Search over pressure for a wanted elastic constant C44 of BN (zinc blende)

Calculations with PBEsol in Quantum ESPRESSO 7.5 were used to find the pressure at which BN (zinc blende) has an elastic constant C44 of 484 GPa, within 3 GPa. Only 0, 5, 10 and 20 GPa are available as settings for these runs.

A value of 456 GPa was obtained from the first run, at 0 GPa. Since the first run already used an extreme setting and its value came out too low, the search could only continue in one direction. The next run was made at 5 GPa, which gave 470 GPa. A straight line through the last two results gives about 10.0 GPa for the target. The nearest available setting is 10 GPa, which gave 483 GPa. The tolerance is met by this value, so the search was concluded.